# Finding the share of Nb replaced by Ta that gives ScNb3Re2 (Imm2) its wanted density of states near the Fermi level

Calculations with RPBE in VASP 6.6.1 tell us at which share of Nb replaced by Ta the density of states near the Fermi level of ScNb3Re2 (Imm2) equals 0.539 states/eV per atom within 0.005 states/eV per atom. A relaxation with PBE precedes these calculations and supplies the structures. The available runs use 0, 33.3, 66.7 and 100 %, and nothing lies in between.

At 66.7 %, the first calculation yields 0.504 states/eV per atom. The result lies below the target, and one run leaves the direction open. We therefore calculate at 100 % and find 0.467 states/eV per atom. From a straight line through the last two points, the target lies at about 35 %. The nearest setting, 33.3 %, gives 0.542 states/eV per atom. This meets the target of 0.539 states/eV per atom within the tolerance, after three runs in total.